### Choice of share of Ni replaced by Li for a target density of MgInNi2 (I4/mmm)

The density of MgInNi2 (I4/mmm) should reach 3.492 g/cm³, within 0.200 g/cm³. The share of Ni replaced by Li needed for this is found by PBE calculations in VASP. Only the settings 0, 25, 50, 75 and 100 % are accessible to the calculations.

At 75 %, the first run yields 4.284 g/cm³. Since the value is too high and one point gives no direction, 50 % is tried next, giving 5.319 g/cm³. A straight line through the last two runs reaches the target at about 94 %. The nearest available setting, 100 %, gives 3.360 g/cm³. With 3.360 g/cm³ at 100 %, the search ends after three runs.